Which of 12 single layers reaches an in-plane Young's modulus of 52.42 N/m within 3.00 N/m? I address this with PET-OMAD-S calculations in UPET, one candidate after another.

The mean nearest-neighbour distance of each candidate is known from earlier calculations and is listed in the table below.

| candidate | mean nearest-neighbour distance (Å) |
|---|---|
| NbSeS | 2.502 |
| AlB3N4 | 1.496 |
| PtSe2 | 2.497 |
| Ga6Te2SeS3 | 2.438 |
| PtTe2 | 2.681 |
| PtS2 | 2.374 |
| GeSnSe2 | 2.600 |
| AlN | 1.801 |
| InSbTe3 | 2.956 |
| PbPS3 | 2.226 |
| Ta2SiS2 | 2.499 |
| TaNbW2S8 | 2.417 |

I guide the selection by a trend seen in earlier results for single layers: a larger mean nearest-neighbour distance mostly comes with a lower in-plane Young's modulus. AlB3N4 is calculated first and gives 181.15 N/m. The result exceeds the target. I therefore choose GeSnSe2, whose mean nearest-neighbour distance is larger at 2.600 Å, and obtain 32.86 N/m. From a linear estimate based on the last two results, I expect the target near a mean nearest-neighbour distance of 2.454 Å. The nearest remaining candidate is Ga6Te2SeS3, at 2.438 Å, which yields 63.67 N/m. Following a straight line through the last two results, the target should lie near a mean nearest-neighbour distance of 2.497 Å. The closest remaining candidate, PtSe2 at 2.497 Å, gives 49.74 N/m. This crystal matches the target of 52.42 N/m within the tolerance, so it is the one I was looking for. The search took four runs.